## Finding the strain along [110] under uniaxial stress at which ZrO2 (P4_2/nmc) reaches a target volume per atom

At what strain along [110] under uniaxial stress is the volume per atom of ZrO2 (P4_2/nmc) equal to 11.19 Å³, within 0.01 Å³? We answer with PBEsol runs in VASP. Runs are possible only at 0, +1.2, +2.4 and +3.6 %.

A first run at 0 % yields 11.10 Å³. With the value too low and given that stretching a crystal usually gives it more volume, the search moves to +2.4 %. Result: 11.27 Å³. By a straight line through the last two runs, the target lies at about +1.3 %. Running +1.2 %, the closest available, yields 11.18 Å³. This lies within the tolerance, so the search ends after three runs.